The goal is a density of 7.66 g/cm³, within 0.03 g/cm³, for TaWO5 (Amm2), and the setting we vary is the biaxial strain in the (100) plane. All runs use PET-OMAD-S in UPET. The calculations can only be carried out at 0, +1.5, +3 and +4.5 %, so the answer has to come from among these settings.

Starting from 0 %, the result is 7.85 g/cm³. Our current value is too high. Physics points the way here: stretching a crystal usually lowers its density. Following that, we moved to +1.5 % and obtained 7.64 g/cm³. This meets the tolerance, and the search is finished.